**Solution: choosing the thickness of a film with (11-20) faces that gives TaN (WC type) its wanted work function**

Sought is the thickness of a film with (11-20) faces that brings the work function of TaN (WC type) to 4.62 eV, to within 0.01 eV, as calculated with LDA in GPAW. At settings other than 4.4, 5.8, 7.3 and 8.7 Å, no runs are possible.

A first calculation at 8.7 Å yields 4.66 eV. Result of the first run: too high, at an extreme setting. That leaves the settings on one side only. Next: 7.3 Å, which gives 4.64 eV. Not far enough yet, so the search continues past the last setting to 5.8 Å, with 4.61 eV. This is within the tolerance, so the search ends here.